### A crystal with a given transverse speed of sound among crystals of two elements

The aim is to find, among 10 crystals of two elements, one with a transverse speed of sound of 7.3 km/s ± 0.2 km/s. Candidates are calculated one by one with r2SCAN in VASP. Earlier calculations provide the mean nearest-neighbour distance for all candidates. They are listed here.

```
candidate     structure  mean nearest-neighbour distance (Å)
InN           rock salt                               2.3312
CrB2             P6/mmm                               1.9168
SiO2               Pbcn                               1.7647
InAg3             P-6m2                               2.9003
KH            rock salt                               2.8302
BeSe        zinc blende                               2.2374
AuPt3        Cu3Au type                               2.8185
Mg2Cu      antifluorite                               2.6977
AlPd3        Cu3Au type                               2.7399
Si7Ge             P-4m2                               2.3619
```

The choice is guided by earlier results for crystals of two elements. In these, the transverse speed of sound is mostly lower where the mean nearest-neighbour distance is larger.

The first candidate is InAg3. Its transverse speed of sound comes out at 1.5 km/s. Too low. Next is SiO2, whose mean nearest-neighbour distance is smaller at 1.7647 Å. The result is 7.4 km/s. This meets the target of 7.3 km/s. The search ends here.